Screening crystals of three elements by transverse speed of sound

Among 12 crystals of three elements, we look for one with a transverse speed of sound of 3.05 km/s, to within 0.20 km/s. Each candidate is calculated in turn, with PBEsol in VASP 6.6.1. We start from known values. Earlier calculations give the following volumes per atom:

| candidate | volume per atom (Å³) |
|---|---|
| NaLi3H4 (Pm-3m) | 9.584 |
| K2PtH4 (I4/mmm) | 17.816 |
| LiRuPb2 (Heusler) | 18.774 |
| GaSb3P4 (Cm) | 21.206 |
| Y2Si2O7 (C2/m) | 12.960 |
| Fe2NiPt (Pmmm) | 12.162 |
| NaYO2 (R-3m) | 13.663 |
| NaLi2Pb (Heusler) | 20.936 |
| YGaO3 (cubic perovskite) | 10.897 |
| Al2SeS (Pmn2_1) | 24.240 |
| ZrV2B6 (R-3m) | 8.563 |
| AgWO3 (cubic perovskite) | 11.820 |

Among crystals of three elements, a larger volume per atom mostly goes with a lower transverse speed of sound, according to earlier results. That helps us pick the next candidate.

The first candidate is Y2Si2O7, and its transverse speed of sound comes out as 3.84 km/s. Above the target, so we choose NaYO2, whose volume per atom of 13.663 Å³ is larger, and obtain 3.59 km/s. The value is too high. Going to a larger volume per atom, the next candidate is LiRuPb2 at 18.774 Å³, giving 1.23 km/s. Since the result is below the target, we pick K2PtH4, with a smaller volume per atom of 17.816 Å³. Result: 1.53 km/s. Let's close this search. Our rule and the runs so far tell us the right crystal should sit between 13.663 Å³ and 17.816 Å³ in volume per atom. There is no remaining candidate in that interval. Of everything we computed, NaYO2 came closest, with 3.59 km/s.